**A survey of crystals that contain lithium for a prescribed density**

To find a crystal with a density of 3.84 g/cm³, within 0.10 g/cm³, among 10 crystals that contain lithium, the candidates are calculated successively with PBEsol in VASP 6.6.1. Each candidate is listed below with its mean atomic mass, which does not need to be calculated.

```
candidate,structure,mean atomic mass (u)
LiLaW2O8,I-4,53
LiSbS2,I4_1/amd,48
Li2Cr2CS,P4mm,27
Na2Li2SeO,R-3m,26
Li2Sb2Se3S,P1,66
Li2CdSi2Sn,R3m,50
BaSrLi2F6,P4/mmm,35
LiCo2Sn,Heusler,61
LiAg2Si,Heusler,63
Li2HfN2,P-3m1,44
```

Previous results for crystals that contain lithium indicate that the density is mostly higher where the mean atomic mass is higher. This relation informs the selection.

1. The first calculation, for Li2CdSi2Sn, gives a density of 4.22 g/cm³.
2. To lower the result, the search moves to a lower mean atomic mass, selecting LiSbS2 (48 u). The value obtained is 4.08 g/cm³.
3. Since the value exceeds the target, the next candidate should have a lower mean atomic mass. The choice falls on Li2HfN2 (44 u), which gives 7.51 g/cm³.
4. Against the expected tendency, Li2HfN2 lies further from the target than before. The mean atomic mass evidently does not determine the outcome on its own, and the search proceeds. Since the value exceeds the target, the next candidate should have a lower mean atomic mass. The choice falls on Li2Cr2CS (27 u), which gives 3.83 g/cm³.

This identifies the crystal sought, and the search concludes after four runs.